We searched 17 crystals of space group Cm for a mean nearest-neighbour distance of 2.461 Å (tolerance 0.030 Å), calculating one candidate after another with rev-vdW-DF2 in VASP 6.6.1.

Known values of the mean atomic mass for the candidates are as follows.

```
candidate,mean atomic mass (u)
Ga8Te2Se3S3,71.63
GaTlTeSe,120.17
Mo4Te4Se3S,96.93
GaBiTeSe2,112.85
GeSnSb4Te8,121.37
NbMoSe4,84.12
Hf4Se3S5,92.60
Mo4Te7S,109.09
SnPbO2,89.48
Mo3SnTe6Se2,110.84
InSb3Te6,124.57
Ge6Sn2SeS7,61.04
GeTe3S,97.50
I3ClF12,40.26
TaMoSe4,98.80
GeSnBi4Te8,146.29
ZnPb3O4,93.87
```

For crystals of space group Cm, earlier results show that a higher mean atomic mass mostly goes with a larger mean nearest-neighbour distance. The choice of candidate follows this.

1. The search starts with GeSnSb4Te8, giving 3.000 Å.
2. The value is too high, so the next candidate, Ga8Te2Se3S3, has a lower mean atomic mass (71.63 u). It yields 2.453 Å.

This meets the target of 2.461 Å, so it is the crystal in question.